**Search among crystals of space group Cm for a target transverse speed of sound**

Runs with MACE-MPA-0 in MACE are used to find a crystal with a transverse speed of sound of 3.19 km/s, within 0.08 km/s. There are 9 crystals of space group Cm to choose from, and they are calculated one at a time. The table shows the mean nearest-neighbour distance for each candidate. These values were obtained in earlier calculations.

\begin{tabular}{lr}
\hline
candidate & mean nearest-neighbour distance (Å) \\
\hline
YSc2Al3N6 & 2.015 \\
AlIn5As2P4 & 2.514 \\
Ge2Sn2Te3Se & 2.884 \\
NbGa2SbO8 & 1.922 \\
GaIn4Sb4P & 2.682 \\
Li2GeSe3 & 2.383 \\
MgZn3CdO5 & 2.017 \\
Mg3Al2SnO8 & 1.942 \\
AlIn2As2P & 2.481 \\
\hline
\end{tabular}

The choice of candidates is guided by earlier results. For crystals of space group Cm, those with a larger mean nearest-neighbour distance mostly have a lower transverse speed of sound.

The first candidate is Li2GeSe3. Its transverse speed of sound comes out as 1.54 km/s. The value is below the target. The next candidate should have a smaller mean nearest-neighbour distance. Mg3Al2SnO8 has 1.942 Å, and it gives 4.20 km/s. The last two results define a straight line. It reaches the target at a mean nearest-neighbour distance of about 2.109 Å. MgZn3CdO5 is nearest among those left, at 2.017 Å, and it gives 2.61 km/s. The straight line through the last two results points to a mean nearest-neighbour distance of about 1.990 Å. The next candidate is YSc2Al3N6, at 2.015 Å. Its value is 3.66 km/s. The search ends without a match. The results so far place the wanted mean nearest-neighbour distance between 2.015 Å and 2.017 Å. None of the untried candidates has a mean nearest-neighbour distance in that range. The closest result is that of YSc2Al3N6, at 3.66 km/s. The search used four runs in total.